The density should be 4.78 g/cm³, within 0.20 g/cm³. Candidates: 13 crystals that contain vanadium, calculated in turn with PBEsol in GPAW. Candidates with their known mean atomic mass:

| candidate | mean atomic mass (u) |
|---|---|
| Ba2HfVS6 (P-3m1) | 69.65 |
| NaVZnO4 (Cmcm) | 29.04 |
| VGaC2 (P3m1) | 36.17 |
| Ti2NbVO8 (Pmmm) | 30.63 |
| ZrHfV2Si2Ge2 (Pmm2) | 71.63 |
| ScVAlAs (Pmn2_1) | 49.45 |
| NaMg14V (P-6m2) | 25.89 |
| VFeSb (half-Heusler) | 76.18 |
| VMnO3 (R32) | 30.78 |
| ZrV2N3 (P-3m1) | 39.19 |
| NaMgVO4 (Cmcm) | 23.18 |
| Ti3V3Si2C4 (P3m1) | 33.39 |
| Ta3VWC5 (Imm2) | 83.77 |

Among crystals that contain vanadium, a higher mean atomic mass has mostly gone with a higher density in earlier results. The search uses this to pick candidates. First candidate: VGaC2, density 5.10 g/cm³. The result is too high. Moving to a lower mean atomic mass, Ti3V3Si2C4 at 33.39 u gives 5.03 g/cm³. To bring the value down, Ti2NbVO8 is chosen for its lower mean atomic mass (30.63 u). Result: 4.79 g/cm³. This crystal is the one that was looked for, and the search ends.